Which of 10 crystals that contain germanium has a minimum direct gap of 4.0 eV, within 0.2 eV? Candidates are calculated one at a time with HSE06 in the unnamed code. All calculations use structures relaxed earlier with r2SCAN. Each candidate is listed with its known mean atomic mass:

\begin{tabular}{lrr}
\hline
candidate & structure & mean atomic mass (u) \\
\hline
ZnGeO3 & R-3 & 37 \\
ZnCu2GeTe4 & I-4 & 97 \\
ScGaSiGeO7 & P1 & 30 \\
GeO2 & Pbcn & 35 \\
ZrHfGe2O8 & I-4 & 45 \\
BeGeAs2 & I-42d & 58 \\
Sc2GeTe3Se & Imm2 & 89 \\
MgSc2GeO6 & P2\_1/c & 28 \\
SiGeSn & C2/m & 73 \\
Cu2GePbS4 & I-4 & 67 \\
\hline
\end{tabular}

Among crystals that contain germanium, earlier results show that a higher mean atomic mass mostly goes with a smaller minimum direct gap. This guides the choice of candidates.

1. The first candidate is BeGeAs2, with a minimum direct gap of 1.7 eV.
2. Too low. A candidate with a lower mean atomic mass is next, GeO2 (35 u), which gives 4.0 eV.

This crystal is the match, found after two runs.